We want to find the strain along [0001] under uniaxial stress at which ThAl2 (P6/mmm) has a volume per atom of 23.602 Å³, with a tolerance of 0.020 Å³. To do this, we run r2SCAN calculations in the unnamed code at several settings. Runs were not possible at arbitrary settings. We could use -1.2, 0, +1.2 and +2.4 % and no others.

The first run, at 0 %, gives 23.446 Å³.

The result so far is too low. Since stretching a crystal usually gives it more volume, the next setting should lie on the side that corrects this, so we ran +2.4 %, which gave 23.735 Å³.

A straight line through the last two runs reaches the target at about +1.3 %. The nearest available setting is +1.2 %, which gives 23.592 Å³.

This meets the target within the tolerance, and the search stops here. All together, three runs were made.